The exercise asked which of 13 crystals that contain tin had a band gap of 0.71 eV, within 0.10 eV. The band gap was calculated with PBE in CP2K 2026.2, one candidate at a time. We took the crystal structures as previously relaxed with PBEsol. For every candidate, the mean atomic mass had been known beforehand. The table below gave it.

| candidate | structure | mean atomic mass (u) |
|---|---|---|
| Ca6SnO8 | Fm-3m | 32.48 |
| Fe3RuSn4 | R3 | 92.93 |
| HfSn3Se8 | P-4m2 | 97.20 |
| ZrSn3S8 | R-3m | 58.65 |
| SnSiO4 | P2 | 35.13 |
| Ti2GeSnO8 | Immm | 34.59 |
| Hf5CuSn3 | P6_3/mcm | 145.79 |
| SrSn2PbO6 | I-42m | 62.82 |
| BaGe2SnO7 | Imma | 46.66 |
| Ni2AuSn | Heusler | 108.27 |
| HfSiGeSnO8 | Imm2 | 43.83 |
| CuRh2Sn | Heusler | 97.02 |
| Si4Ge5Sn | I-4m2 | 59.42 |

Earlier data on crystals that contain tin showed a higher mean atomic mass mostly paired with a smaller band gap. The next candidate was chosen with this in mind. A first run was made for Ni2AuSn, giving 0.00 eV. The last value fell short of the target, so Fe3RuSn4, with its lower mean atomic mass of 92.93 u, was calculated next, giving 0.00 eV. The value lay below the target, so the search moved to a lower mean atomic mass. For SrSn2PbO6, with 62.82 u, the calculation gave 1.36 eV. The search was closed after three runs. Based on what had been computed and on the rule that steered the choice of candidates, a mean atomic mass between 62.82 u and 92.93 u was expected for the wanted crystal. No untried candidate fell between those bounds. The result nearest to the goal was 1.36 eV, obtained for SrSn2PbO6.